Searching over the biaxial strain in the (0001) plane for a target minimum direct gap in Al2O3 (R-3c)

Using Quantum ESPRESSO 7.5 with PBEsol, we search for the biaxial strain in the (0001) plane at which the minimum direct gap of Al2O3 (R-3c) equals 5.28 eV within 0.04 eV. Calculations can only be run at the following settings: 0, +0.8, +1.6 and +2.4 %.

At +0.8 %, the first calculation gives 5.75 eV.

That value is too high, but a single run does not show in which direction to move. A second run at 0 % gives 5.99 eV.

A straight line through the last two runs reaches the target at about +2.37 %. The nearest available setting is +2.4 %, which gives 5.27 eV.

That is within the tolerance, so the search finishes after three runs.